### Finding the share of S replaced by Te that gives CaS (rock salt) a chosen density

At which share of S replaced by Te does CaS (rock salt) have a density of 2.66 g/cm³, within 0.09 g/cm³? Calculations with PBEsol in Quantum ESPRESSO provide the answer. We cannot choose the setting freely, because runs are possible only at 0, 25, 50, 75 and 100 %.

The search begins at 75 %, where the value is 4.10 g/cm³. This value lies above the target. One run alone does not tell us in which direction to go, so we try 25 % next and obtain 3.22 g/cm³.

That step was not large enough, although the direction was correct. At 0 %, further along, the result is 2.68 g/cm³. Since this lies within the tolerance, no further runs are needed. In total the search took three runs.